## In5As2P3 (R3m): adjusting pressure to reach a set mean nearest-neighbour distance

At what pressure does In5As2P3 (R3m) have a mean nearest-neighbour distance of 2.5940 Å, within 0.0040 Å? PW91 runs in SIESTA are used to find out. Runs are possible only at 0, 1.5, 3 and 6 GPa.

Starting at 0 GPa yields 2.6149 Å. The value so far is too high. Since pressure usually brings the atoms closer together, the next setting is 3 GPa. It gives 2.5733 Å.

Drawing a straight line through the last two results puts the target at about 1.5 GPa. The run at 1.5 GPa, the nearest setting, gives 2.5929 Å. Here the search ends, since the result is within the tolerance.

Below, each run from the text above appears in sequence.

```
pressure (GPa)  mean nearest-neighbour distance (Å)
0                                            2.6149
3                                            2.5733
1.5                                          2.5929
```